To find the strain along [001] under uniaxial stress that brings the mean nearest-neighbour distance of TiAlIrRu (P4mm) to 2.6125 Å within 0.0008 Å, a series of r2SCAN calculations was run in VASP. Calculations are, however, available only at -1.5, 0, +1.5 and +3 %, so the answer must be drawn from these settings alone.

The calculation at +1.5 % returns 2.6172 Å. It is known that stretching a crystal usually moves its atoms apart. As the result obtained so far is too high, the search moves accordingly to 0 %, where the value is 2.6126 Å. With the target met to within the tolerance, nothing further is required.